Search over pressure for Ga5Sb2As2P (R3m). Goal: mean nearest-neighbour distance 2.437 Å ± 0.003 Å. Each run uses PBE in CP2K. Runs are available only at 0, 3, 4.5 and 6 GPa.

Run 1 at 0 GPa yields 2.506 Å. The result so far is too high, and pressure usually brings the atoms closer together. This points to 3 GPa, which gives 2.467 Å.

By a linear estimate the target lies at about 5.3 GPa. The next run is at the nearest available setting, 6 GPa: 2.437 Å. This meets the target of 2.437 Å within tolerance, so no further runs are needed.